# Finding a crystal with a chosen minimum direct gap among crystals of space group R-3m

Which of 12 crystals of space group R-3m has a minimum direct gap of 5.0 eV, within 0.2 eV? We calculate the minimum direct gap with WC in SIESTA 5.4.2, one candidate after another.

The following table shows the formation energy of each candidate, taken from earlier calculations.

| candidate | formation energy (eV/atom) |
|---|---|
| SiGe | 0.017 |
| Sr2SO | -2.639 |
| Na7AgO4 | -0.989 |
| Na4HgP2 | -0.384 |
| Cu7AgO4 | -0.361 |
| LaOF | -4.007 |
| K4CdP2 | -0.405 |
| MgGeN2 | -0.626 |
| KCu3O2 | -0.573 |
| Rb2LiLuCl6 | -2.244 |
| In2BrCl | -0.838 |
| K4LiF5 | -2.813 |

For crystals of space group R-3m, earlier results link a higher formation energy to a mostly smaller minimum direct gap, and the search relies on this link. We calculate KCu3O2 first and obtain 1.5 eV. This is too low, so we turn to a crystal with a lower formation energy: K4LiF5, with -2.813 eV/atom, which gives 6.2 eV. A straight line through the last two results puts the target at a formation energy of about -2.241 eV/atom. Of the remaining candidates, Rb2LiLuCl6 comes closest, with -2.244 eV/atom, and gives 5.1 eV. This crystal is the one the search looks for, so it ends here.